At what biaxial strain in the (0001) plane does the volume per atom of PdGeO2 (R-3m) come to 12.30 Å³ within 0.04 Å³? I determined this with MACE-MPA-0 calculations in MACE 0.3.16. The available runs cover -2.4, -1.2, 0, +1.2 and +2.4 % and nothing in between.

I start at 0 % and get 12.46 Å³.

At this point the value was too high, and it is known that stretching a crystal usually gives it more volume. Following that, I tried −2.4 %, which gave 12.11 Å³.

A straight line through the last two runs reaches the target at about −1.1 %. The nearest setting available is −1.2 %, which gives 12.28 Å³.

This result meets the target within the tolerance, and three runs were enough.